We calculate the volume per atom of 12 crystals of space group P3m1 one by one with PBE+U in VASP until one reaches 26.9 Å³ within 0.8 Å³. We already know the mean atomic mass of all candidates, as the following table shows.

```
candidate    mean atomic mass (u)
LiCuCl2                      35.3
Ba2TiCrO6                    47.1
NaYMn3O8                     31.1
BaNaVO4                      39.3
ZnPbTe2                     131.9
YMn3CuO8                     34.3
LaCr3CuO8                    37.4
LiYMn3O8                     29.9
Zn5Ni3O8                     39.4
ZnCdTe2                     108.2
MgZn2O3                      33.8
Ca4EuZn5Ge5                  66.8
```

Among crystals of space group P3m1, a higher mean atomic mass mostly goes with a larger volume per atom, according to earlier results. The search uses this to pick candidates.

We start with NaYMn3O8, which gives 11.7 Å³. The result is too low, so we move to a crystal with a higher mean atomic mass: ZnCdTe2, with 108.2 u. It gives 32.7 Å³. We are above the target and move to a lower mean atomic mass: Ca4EuZn5Ge5, at 66.8 u, yields 22.9 Å³. The search ends without a match. The results so far and the rule that guides the search place the wanted crystal at a mean atomic mass between 66.8 u and 108.2 u, but none of the untried candidates falls in that range. The closest result is that of Ca4EuZn5Ge5, at 22.9 Å³.